Which of 9 crystals of space group P2/m that contain nickel has a mean nearest-neighbour distance of 2.44 Å, within 0.01 Å, is determined by calculating the mean nearest-neighbour distance of one candidate at a time with PBE in Quantum ESPRESSO 7.5.

The candidates and their known mean atomic mass are listed below.

| candidate | mean atomic mass (u) |
|---|---|
| Ni2PtSi4Ge | 62.18 |
| Ni3Ag3Au2Sn4 | 114.04 |
| Mn2CoNi | 56.88 |
| Fe2CoNi | 57.33 |
| FeCo3Ni4 | 58.43 |
| Ni3Pt | 92.79 |
| Co3Ni4Cu | 59.39 |
| Ni3Cu5 | 61.73 |
| ZnNi2PdSb4 | 97.03 |

For crystals of space group P2/m that contain nickel, earlier results indicate that the mean nearest-neighbour distance is mostly larger where the mean atomic mass is higher. This trend is used to select the next candidate.

The first candidate is Ni3Cu5, with a calculated mean nearest-neighbour distance of 2.51 Å.

The result is too high. The next candidate therefore has a lower mean atomic mass: Mn2CoNi, at 56.88 u, which gives 2.44 Å.

The result agrees with the target of 2.44 Å within the tolerance, and this crystal is therefore the one that was sought.